For ZnSiSe3 (Cm), the lattice parameter a depends on the pressure. Runs with rVV10 in the unnamed plane-wave code are used to find where it equals 14.8248 Å, within 0.0300 Å. Runs are possible at 0, 0.5, 1, 1.5 and 2 GPa and at no other setting.

A first calculation at 2 GPa gives 14.3140 Å. The value so far is too low. It is known that pressure usually shortens the lattice parameters. The next setting is therefore 1.5 GPa, on the side this points to. It gives 14.4167 Å.

A linear estimate from the last two runs puts the target near −0.49 GPa. We run at 0 GPa, the closest available setting, and obtain 14.8236 Å. With this result the target is met within the tolerance. In total the search took three runs.